This search aimed to find, among 12 crystals with the wurtzite structure, one whose band gap came within 0.10 eV of 1.85 eV. Each candidate was calculated in turn with PBEsol using FLEUR. The structures used here had previously been relaxed with HSE06. Each candidate's mean atomic mass was available in advance and is shown in the table below.

| candidate | mean atomic mass (u) |
|---|---|
| GaN | 41.87 |
| SiC | 20.05 |
| ZnTe | 96.49 |
| BN | 12.41 |
| BAs | 42.87 |
| BP | 20.89 |
| ZnS | 48.72 |
| CdS | 72.23 |
| InP | 72.90 |
| MgS | 28.18 |
| CdTe | 120.00 |
| MnS | 43.50 |

Among crystals with the wurtzite structure, earlier results had shown that a higher mean atomic mass was mostly accompanied by a smaller band gap. I used this to choose the next candidate. First, BN was calculated, with a result of 4.95 eV. Since the result was too high, the next candidate was chosen with a higher mean atomic mass. This was ZnTe (96.49 u), which gave 1.09 eV. Based on a linear estimate from the last two results, the target corresponded to a mean atomic mass of about 79.94 u. Next came InP, the nearest remaining candidate (72.90 u), which gave 0.57 eV. Against the rule of thumb, the result for InP lay further from the target than before. The mean atomic mass therefore did not account for everything, and the search proceeded. As the result lay below the target, GaN was taken next for its lower mean atomic mass of 41.87 u, and it gave 1.90 eV. This crystal therefore matched the target of 1.85 eV, and the search was complete after four runs.